# Tuning the volume per atom of Fe6Co5Ni (Cmmm) by biaxial strain in the (100) plane

This section determines, by calculation with PET-OMat-S in UPET 0.3.1, the biaxial strain in the (100) plane that gives Fe6Co5Ni (Cmmm) a volume per atom of 11.53 Å³ to within 0.01 Å³. At settings other than -1, 0, +1 and +2 %, no runs could be done.

The calculation at 0 % serves as a starting point and gives 11.48 Å³. The current result is too low, and stretching a crystal usually gives it more volume. This fixes the side on which the next setting is chosen. At +2 % the calculation gives 11.58 Å³. By a linear estimate based on the last two runs, the target lies at about +1.0 %. The next run is therefore at +1 %, with the result 11.53 Å³. The result 11.53 Å³ at +1 % lies within the tolerance. The search ends after three runs.